To find the strain along [0001] under uniaxial stress that gives Al3GaS6 (R3) a band gap of 1.765 eV (within 0.006 eV), we ran a series of WC calculations in SIESTA. Keep in mind that the calculations are available at 0, +0.75, +1.5 and +2.25 % and at no other settings.

The first run, at +2.25 %, gives 1.683 eV. Starting from an extreme setting, the first result was too low. Settings on that side are exhausted by definition, so we move inward to +0.75 %. The result there is 1.762 eV. This is acceptably close to the target of 1.765 eV, so the search is complete.